Calculations with PBE in VASP 6.6.1 were used to find at which strain along [001] under uniaxial stress the density of ZrSi2GeSn2N8 (Pm) came to 4.829 g/cm³, within 0.007 g/cm³. The calculations could be set up only at the following settings: -4.5, -3, -1.5 and 0 %.

The first calculation was done at 0 % and gave 4.777 g/cm³. At this point the result was too low. It is known that stretching a crystal usually lowers its density, so the search moved to −1.5 %. This gave 4.807 g/cm³. From the last two runs, a linear estimate placed the target near −2.6 %. The closest setting that could be used was −3 %, where the value was 4.842 g/cm³. The search closed with no setting inside the tolerance. The results for −3 % and −1.5 %, two neighbouring settings, lay on either side of 4.829 g/cm³. Of these, −3 % was closer, giving 4.842 g/cm³. A linear estimate put the target at roughly −2.4 %.